## Selecting from crystals that contain copper on the basis of minimum direct gap

From a pool of 11 crystals that contain copper, one candidate at a time is calculated with r2SCANh in VASP, with the goal of finding a minimum direct gap of 1.5 eV to within 0.1 eV. The geometries used here were obtained from earlier relaxations with PBE.

Each candidate is listed below together with its mean atomic mass, which is known beforehand.

<table>
<tr><th>candidate</th><th>mean atomic mass (u)</th></tr>
<tr><td>Cu2O (Pn-3m)</td><td>47.70</td></tr>
<tr><td>ScCuS2 (P3m1)</td><td>43.16</td></tr>
<tr><td>CuCl (wurtzite)</td><td>49.50</td></tr>
<tr><td>KCuTe2H2 (Pm)</td><td>59.98</td></tr>
<tr><td>InCuO2 (P6_3/mmc)</td><td>52.59</td></tr>
<tr><td>LaCuSeO (P4/nmm)</td><td>74.36</td></tr>
<tr><td>CuAgCl2 (R3m)</td><td>60.58</td></tr>
<tr><td>GaCuO2 (P6_3/mmc)</td><td>41.32</td></tr>
<tr><td>AlCuO2 (P6_3/mmc)</td><td>30.63</td></tr>
<tr><td>CuScO2 (P6_3/mmc)</td><td>35.12</td></tr>
<tr><td>CeCuSnH (P-3m1)</td><td>80.85</td></tr>
</table>

For crystals that contain copper, earlier data suggest that the minimum direct gap is mostly smaller where the mean atomic mass is higher, which is used to direct the search. The initial calculation, for AlCuO2, returns a minimum direct gap of 3.8 eV. With the value too high, a higher mean atomic mass is sought, and CuAgCl2 (60.58 u) is selected. It returns 1.5 eV. As this matches the target within the tolerance, the crystal sought has been found and the search terminates.